# Which of the crystals with the zinc-blende structure has the wanted minimum direct gap

Among 9 crystals with the zinc-blende structure, we look for one whose minimum direct gap is 1.2 eV, allowing 0.1 eV. Each candidate's minimum direct gap is calculated in turn using WC in Elk 10.4.9. All structures had been relaxed with PBEsol before the properties were calculated with a different method.

The mean atomic mass is already known for every candidate and is listed below:

| candidate | mean atomic mass (u) |
|---|---|
| BSb | 66.3 |
| BP | 20.9 |
| BeS | 20.5 |
| AlN | 20.5 |
| GaP | 50.3 |
| ZnSe | 72.2 |
| ZnS | 48.7 |
| AlP | 29.0 |
| InP | 72.9 |

To decide which candidate to try, we rely on earlier results for crystals with the zinc-blende structure, in which those with a higher mean atomic mass mostly have a smaller minimum direct gap.

For the first candidate, InP, the calculation gives 0.5 eV. The result is too low, so we pick BSb, which has a lower mean atomic mass of 66.3 u. Its calculation gives 2.6 eV. Taking the last two results as points on a straight line places the target at a mean atomic mass near 70.7 u. With 72.2 u, ZnSe is the nearest remaining candidate. It gives 1.2 eV. We have therefore found the crystal in question and can stop here.